**Biaxial strain in the (0001) plane as a route to a target volume per atom in Ni (hcp)**

Which biaxial strain in the (0001) plane gives Ni (hcp) a volume per atom of 11.205 Å³, within 0.030 Å³, is determined here by calculations with PET-OMat-S in UPET. Runs could be performed at -1.5, 0, +1.5 and +3 % and at no other settings.

To begin with, a run at 0 % gives 10.813 Å³. Here the value was too low, and stretching a crystal usually gives it more volume. The next setting chosen on that basis was +1.5 %, giving 11.022 Å³. By a linear estimate from the last two runs, the target lies at about +2.8 %. At +3 %, the nearest setting available, the value is 11.223 Å³. The result falls within the tolerance, which concluded the search.